**Searching crystals that contain titanium for a target shear modulus**

The task: find one of 15 crystals that contain titanium whose shear modulus is 101.82 GPa, within 6.00 GPa. We calculate candidates one by one with PET-OMAD-S in UPET 0.3.1. We already know the formation energy of every candidate from earlier calculations. Here they are.

```
candidate            formation energy (eV/atom)
Ti5SeS3 (Cm)                              -1.35
MgTiAl2N4 (P-6m2)                         -1.20
HfTiN2 (Pmmn)                             -1.93
Ti3NbH8 (Pm-3m)                           -0.54
Ti2AlCu (Pmmm)                            -0.23
ZrHf3Ti2N6 (Pm)                           -1.93
Ti6TaNb5Al12 (I4mm)                       -0.33
Ti2Ir (I4/mcm)                            -0.56
TiNbAl4 (Amm2)                            -0.35
Ti3Si5C8 (P-4)                            -0.08
Ti3VSi4 (Pm)                              -0.76
TiAl2Ru3 (P-3m1)                          -0.72
Hf3TiCN3 (P4mm)                           -1.72
Ti3WSi4 (Pmm2)                            -0.47
HfTiWC3 (P3m1)                            -0.67
```

Earlier results for crystals that contain titanium show that those with a higher formation energy mostly have a lower shear modulus. We use this to guide the choice.

The search begins with Ti3Si5C8, at a shear modulus of 79.66 GPa. Below the target. Next comes TiNbAl4, with a lower formation energy of -0.35 eV/atom. It gives 71.00 GPa. The result for TiNbAl4 moves away from the target. This goes against the rule of thumb. So the formation energy is not all that counts. The search goes on. We need a higher value, so we move to a lower formation energy. TiAl2Ru3 has -0.72 eV/atom and gives 93.28 GPa. A straight line through the two latest results points to a formation energy near -0.86 eV/atom. The remaining candidate closest to this is Ti3VSi4 (-0.76 eV/atom). The calculation yields 99.62 GPa. This is within the tolerance of the target, and the search stops after four runs.